The question is which share of Hf replaced by Sn gives ZrHfS4 (P2/m) a lattice parameter b of 3.6666 Å, with a tolerance of 0.0020 Å. Runs with rev-vdW-DF2 in CP2K settle it. We can run the calculation only at 0, 25, 50, 75 and 100 %.

We begin at 25 % and obtain 3.6429 Å.

Too low a value and only one run leave the direction open. A second calculation at 75 % returns 3.6716 Å.

The results at 25 % and 75 % bracket the target. We therefore calculate at 50 %, between them, and find 3.6673 Å.

The result is close enough to the target of 3.6666 Å, so no further run is needed.

To reach exactly 3.6666 Å, interpolation between the runs suggests about 49.3 %.

All runs from the preceding discussion appear in the table below in the order of their execution.

```
share replaced (%)   b (Å)
25                  3.6429
75                  3.6716
50                  3.6673
```